Using PBE in Quantum ESPRESSO 7.5, we determined the biaxial strain in the (100) plane required for the mean nearest-neighbour distance of TaMo (Cmmm) to equal 2.7873 Å within 0.0010 Å. Runs are available at 0, +0.75, +1.5 and +2.25 % and at no other settings.

At 0 %, the initial run gave a value of 2.7639 Å.

The value obtained so far was too low. Since stretching a crystal usually moves its atoms apart, the next run used +1.5 %, which gave 2.7795 Å.

A linear estimate based on the last two runs places the target near +2.25 %. We therefore calculated at +2.25 %, the closest available setting, and obtained 2.7876 Å.

With this value inside the tolerance, the search was concluded.